**The electron affinity of films that contain selenium and a search for a chosen value**

The question here was which of the 10 films that contain selenium reaches an electron affinity of 3.8 eV to within 0.1 eV. I used HSE06@PBE in GPAW 26.7.0 and calculated the candidates one after the other. Before these calculations, I had relaxed the crystal structures with r2SCAN. The following table shows the band gap of the candidates, as known from earlier calculations.

```
candidate,crystal structure,film,band gap (eV)
KSeCN(010),Pbcm,10.0 Å,4.60
Cd2HgSeS2(010),Cm,4.1 Å,2.59
GaInAg2Se4(100),I-4,12.0 Å,1.31
ZnCdSe2(11-20),P3m1,4.1 Å,3.29
ZnSe(10-10),P6_3mc,10.4 Å,2.43
Zn3TeSeS(100),Imm2,4.0 Å,2.82
GaAgSe2(110),I-42d,8.4 Å,2.37
Zn3SeS2(010),Imm2,17.3 Å,2.97
Cd2SeS(100),Pmn2_1,4.2 Å,2.84
Ca3SeS2(11-20),P-6m2,6.0 Å,2.70
```

For films that contain selenium, earlier results suggest that the electron affinity is mostly smaller when the band gap is larger. I used this rule to pick candidates. The search started with ZnCdSe2(11-20), whose electron affinity turned out to be 3.4 eV. Since the result was below the target, I moved to a smaller band gap and tried Cd2SeS(100) (2.84 eV), which gave 3.6 eV. A linear estimate from the last two results pointed to a band gap of about 2.39 eV. I picked GaAgSe2(110), with 2.37 eV, as the closest remaining crystal and obtained 4.0 eV. I drew a straight line through my last two results, which reaches the target at a band gap of roughly 2.61 eV. I therefore chose Cd2HgSeS2(010), whose band gap is 2.59 eV, and got 3.8 eV. This crystal is the one I was looking for, so the search ended there.